**Identifying a candidate with the required transverse speed of sound among crystals that contain yttrium**

Using UPET with PET-OMAD-S, the transverse speed of sound is calculated for candidates from 12 crystals that contain yttrium, one at a time, until one reaches 2.10 km/s within 0.10 km/s.

The table below lists the known mean atomic mass of each candidate.

\begin{tabular}{lrr}
\hline
candidate & structure & mean atomic mass (u) \\
\hline
Ba2YNbO6 & Fm-3m & 55 \\
YScInN3 & P-3m1 & 48 \\
Na3Lu2YS6 & C2/m & 58 \\
YSc2Ga2N5 & R3m & 39 \\
YSc2N3 & Immm & 37 \\
YSn3 & Cu3Au type & 111 \\
Y3ScCu4 & Im-3m & 71 \\
YScAlN3 & P3m1 & 34 \\
LiYTe2 & R-3m & 88 \\
YNbV5Sn6 & Cmm2 & 88 \\
YMg2SbC & P4/mmm & 54 \\
YNbO4 & C2/c & 41 \\
\hline
\end{tabular}

The choice is guided by earlier results for crystals that contain yttrium, in which a higher mean atomic mass usually accompanies a lower transverse speed of sound.

The first candidate is YScAlN3, whose transverse speed of sound comes out at 4.85 km/s. The result lies above the target. The next choice, LiYTe2, has a higher mean atomic mass of 88 u and gives 2.05 km/s. With this the search is complete after two runs: this is the crystal required.